At which pressure does the mean nearest-neighbour distance of Pd2Si (P-62m) come to 2.4661 Å, within 0.0010 Å? This was determined from PET-OMat-S calculations in UPET 0.3.1. Only the settings 0, 2.5, 5 and 7.5 GPa are accessible in the present set of runs.

At 0 GPa, the initial calculation yields 2.4785 Å. At this stage the result was too high. It is known that pressure usually brings the atoms closer together, so 5 GPa was chosen next, giving 2.4626 Å.

Bracketed between 0 GPa and 5 GPa, the target was approached with a run at 2.5 GPa, which gives 2.4701 Å. Linear interpolation between the results for the adjacent settings 2.5 GPa and 5 GPa reaches the target of 2.4661 Å at about 3.8 GPa, but no available setting lies there. Both results fall outside the tolerance, and the closer one, 2.4626 Å, belongs to 5 GPa.